Setting the mean nearest-neighbour distance of W2MoO9 (Cmmm): a search over biaxial strain in the (100) plane

Target: a mean nearest-neighbour distance of 1.9521 Å for W2MoO9 (Cmmm), within 0.0030 Å. Variable: biaxial strain in the (100) plane. Method: MACE-MPA-0 in MACE 0.3.16. Runs are available only at -3, -1.5, 0, +1.5 and +3 %.

Run 1 at 0 % yields 1.9280 Å. The value is too low. Since stretching a crystal usually moves its atoms apart, the next setting is +1.5 %, which gives 1.9400 Å. A straight line through the last two runs reaches the target at about +3.0 %. The nearest available setting, +3 %, gives 1.9519 Å. The target was 1.9521 Å. This result is within tolerance, and the search stops here.